Search over biaxial strain in the (10-10) plane for the target band gap of Si3N4 (P6_3/m)

This search looks for the biaxial strain in the (10-10) plane at which the band gap of Si3N4 (P6_3/m) comes to 4.120 eV, within 0.020 eV, using PBE+D3(BJ) in SIESTA. A relaxation with PBEsol precedes these calculations and supplies the crystal structures. For this question, the workflow performs runs at -0.5, 0, +0.5 and +1 % and at no intermediate setting.

Starting at +1 %, the calculation gives 3.929 eV. The first run uses a setting at the end of the available range and gives a value that is too low. Only settings on one side remain, so the next run uses +0.5 %, which gives 4.031 eV. From a linear estimate on the last two points, the target lies at about +0.06 %. The run at the nearest setting, 0 %, gives 4.129 eV. The target of 4.120 eV is met within the tolerance, so no further run is needed.